Task: which of 11 films with (100) faces has an ionisation energy of 5.445 eV, within 0.200 eV? We calculate the ionisation energy with PBEsol in the unnamed code, one candidate at a time. Here is the band gap for each candidate, taken from earlier calculations.

```
candidate        crystal structure                     film  band gap (eV)
Li3SbO4(100)                I4/mmm                   10.4 Å           1.78
KAg2AsO4(100)                I-42m                    5.9 Å           0.86
SiGeN2O(100)                  P2_1                    4.8 Å           2.75
Bi2SO2(100)                   Pnnm                    3.8 Å           1.65
BaCaCu2O3(100)                   –  13 Å, Ca at the surface           1.47
GaInS2(100)                 Pmn2_1                    3.8 Å           1.22
SrO2(100)                        –   10 Å, O at the surface           2.52
MgZn4S5(100)                  Imm2                    3.8 Å           2.96
Zn4CdTe4Se(100)               Imm2                    6.4 Å           1.58
MgSb2O6(100)              P4_2/mnm                    9.4 Å           1.76
ScHfTaO6(100)               P4_2nm                    9.6 Å           3.65
```

Earlier results for films with (100) faces show a pattern. Those with a larger band gap mostly have a higher ionisation energy. This guides our choice. The search begins with GaInS2(100), which gives 5.688 eV. The result is too high, so we go to a smaller band gap. The next candidate is KAg2AsO4(100) (band gap 0.86 eV). We get 5.279 eV. This matches the target of 5.445 eV. The search ends here.